# Selection of a crystal with a target maximum atomic spin moment from crystals that contain palladium

The question addressed here is which of 12 crystals that contain palladium has a maximum atomic spin moment of 2.788 μB, within 0.060 μB. The maximum atomic spin moment is calculated with LDA in Quantum ESPRESSO, one candidate at a time. The calculations were performed on structures relaxed beforehand with PBEsol. Earlier calculations provide the density of states near the Fermi level for each candidate, as given in the following table.

| candidate | structure | DOS within 0.2 eV of the Fermi level (states/eV per atom) |
|---|---|---|
| CoNi2Pd | P-6m2 | 1.23 |
| Fe6NiPd | P4/mmm | 1.04 |
| Co5Ni4Pd | P3m1 | 1.03 |
| Ni2CuAgPd2 | Amm2 | 1.24 |
| FeCo2Pd | P4/mmm | 0.94 |
| CoNi2Pd3 | Amm2 | 1.48 |
| MnNi2Pd2Pt3 | Cmmm | 1.41 |
| MnFePd6 | P4/mmm | 0.77 |
| Co2Ni2Pd | R-3m | 1.23 |
| TiFePd6 | P4/mmm | 0.61 |
| FeNiPd | Imm2 | 0.75 |
| FeCoPdPt | Pmmm | 0.82 |

Within crystals that contain palladium, earlier results show a smaller maximum atomic spin moment mostly accompanying a higher density of states near the Fermi level, which guides the selection. The first candidate is FeCoPdPt, whose maximum atomic spin moment comes out as 2.974 μB. This is too high, so a crystal with a higher density of states near the Fermi level is taken next: FeCo2Pd, whose density of states near the Fermi level is 0.94 states/eV per atom. It gives 2.742 μB. Having reached the target after two runs, the search ends with this crystal.